# Search for the pressure that gives LiH2N (I-4) a target minimum optical phonon frequency

The question is at which pressure the minimum optical phonon frequency of LiH2N (I-4) reaches 136.2 cm⁻¹, within 1.0 cm⁻¹. Calculations with PBEsol in VASP answer it. Runs are possible only at the following settings: 0, 2, 4 and 6 GPa.

The first run is made at 0 GPa. It gives 115.5 cm⁻¹. Step one took the extreme setting. The value came out too low. This leaves settings on a single side. 2 GPa is chosen next. The result is 123.7 cm⁻¹. Moving on in the same direction, the next run is at 4 GPa. The result is 126.8 cm⁻¹. The result moved toward the target but did not reach it. So the search continues to 6 GPa. It gives 136.3 cm⁻¹. The target of 136.2 cm⁻¹ is met within the tolerance. The search stops here.